We search 14 crystals that contain yttrium for a maximum zone-centre phonon frequency without LO shift of 559.8 cm⁻¹ within 20.0 cm⁻¹, running SevenNet-0 in SevenNet for one candidate after another. The mean nearest-neighbour distance of each candidate is known from earlier calculations:

\begin{tabular}{lr}
\hline
candidate & mean nearest-neighbour distance (Å) \\
\hline
La2YScO6 (P-3m1) & 2.30 \\
LiYZn4Ge4 (P4mm) & 2.61 \\
LaYSc2O6 (R32) & 2.14 \\
Y2TiAlO6 (Fm-3m) & 2.02 \\
Y2TiAlO6 (P4/mmm) & 2.03 \\
YAlO3 (Imma) & 1.98 \\
LuYAl2O6 (P-3m1) & 1.94 \\
YTaO4 (P-4m2) & 2.14 \\
NaYZn6P5 (I4mm) & 2.54 \\
LaYCdO4 (I4mm) & 2.14 \\
YGa6InN8 (C2/m) & 2.09 \\
YTaN2F2 (P-4m2) & 2.10 \\
Ca2YRuO6 (C2/m) & 2.08 \\
Y2ScAlO6 (P4/mmm) & 2.05 \\
\hline
\end{tabular}

For crystals that contain yttrium, earlier results link a larger mean nearest-neighbour distance to a lower maximum zone-centre phonon frequency without LO shift in most cases. This trend guides which candidate is tried next. The search begins with YAlO3, whose maximum zone-centre phonon frequency without LO shift is 734.7 cm⁻¹. Since the value is too high, we choose LaYSc2O6, whose mean nearest-neighbour distance is larger at 2.14 Å. The result is 659.5 cm⁻¹. A straight line through the two latest results suggests a mean nearest-neighbour distance of about 2.35 Å. The next run is for La2YScO6, at 2.30 Å, and gives 555.0 cm⁻¹. This crystal matches the target of 559.8 cm⁻¹, and the search ends after three runs.